Locating a crystal with a specified Young's modulus among crystals of space group P-6m2

The question was which of 12 crystals of space group P-6m2 had a Young's modulus of 141 GPa, within 20 GPa. The Young's modulus was calculated for one candidate at a time with PET-OMat-S in UPET 0.3.1. Earlier calculations had provided the volume per atom for every candidate. These values are given in the following table.

<table>
<tr><th>candidate</th><th>volume per atom (Å³)</th></tr>
<tr><td>Hf4AlGeC2</td><td>16.36</td></tr>
<tr><td>Ti4MoN5</td><td>9.87</td></tr>
<tr><td>Ni6AuHg</td><td>12.87</td></tr>
<tr><td>MgMn6Ga3As3</td><td>14.34</td></tr>
<tr><td>Mn2In2N3Cl3</td><td>16.84</td></tr>
<tr><td>TaVN2</td><td>9.84</td></tr>
<tr><td>BaAl9FeNi</td><td>18.22</td></tr>
<tr><td>V3Mn3Pb2</td><td>15.11</td></tr>
<tr><td>GaAg6Sn</td><td>18.53</td></tr>
<tr><td>LiMgCo12P8</td><td>11.28</td></tr>
<tr><td>FeNiIr2</td><td>12.79</td></tr>
<tr><td>NbCrC2</td><td>9.99</td></tr>
</table>

Earlier results for crystals of space group P-6m2 showed that those with a larger volume per atom mostly had a lower Young's modulus, and this guided the choice of candidates.

The calculation for Mn2In2N3Cl3, the first candidate, gave 35 GPa. To bring the value up, the search moved to a smaller volume per atom: V3Mn3Pb2, with 15.11 Å³, gave 127 GPa. The search therefore ended with this crystal, which came within the tolerance of the target.